**A search among mercury-doped crystals for a prescribed change in volume per atom**

Objective: one of 9 mercury-doped crystals with a change in volume per atom of 0.49 %, to within 0.10 %. Method: LDA in the unnamed code, one candidate per run.

From earlier calculations, the candidates have the following distances to the site's neighbours:

```
candidate,crystal structure,defect,mean distance to neighbours (Å)
Nb3In,Pm-3n,"Hg-doped, cell of 32 atoms",2.914
Ga3InSb4,R3m,"Hg-doped, cell of 32 atoms",2.713
GaAlAs2,Cm,"Hg-doped, cell of 24 atoms",2.560
ScAlGaInO6,R3,"Hg-doped, cell of 40 atoms",2.214
YScAl2O6,R3,"Hg-doped, cell of 40 atoms",2.262
Sc2InN3,P-3m1,"Hg-doped, +3% biaxial strain in the (0001) plane, cell of 24 atoms",2.398
InGaZnO4,R3m,"Hg-doped, cell of 28 atoms",2.117
In2Au,antifluorite,"Hg-doped, cell of 24 atoms",2.887
In,fcc,"Hg-doped, cell of 27 atoms",3.245
```

The selection is guided by earlier results for mercury-doped crystals: in these, the change in volume per atom mostly falls as the distance to the site's neighbours rises.

Starting with Hg-doped ScAlGaInO6, the change in volume per atom is 3.44 %.

The next candidate, Hg-doped In2Au, has a larger distance to the site's neighbours of 2.887 Å, chosen because the last result was too high. Its result is 1.65 %.

This is above the target, so the next candidate has a larger distance to the site's neighbours: Hg-doped In, with a distance to the site's neighbours of 3.245 Å. It gives -0.38 %.

The last value lies below the target. Moving to a smaller distance to the site's neighbours, Hg-doped Nb3In (2.914 Å) is calculated, and -0.20 % is obtained.

The search ends without a match. Based on the results so far and the rule guiding the search, the sought crystal should have a distance to the site's neighbours between 2.887 Å and 2.914 Å, but none of the untried candidates falls in this range. The closest result is that of Hg-doped Nb3In, with -0.20 %.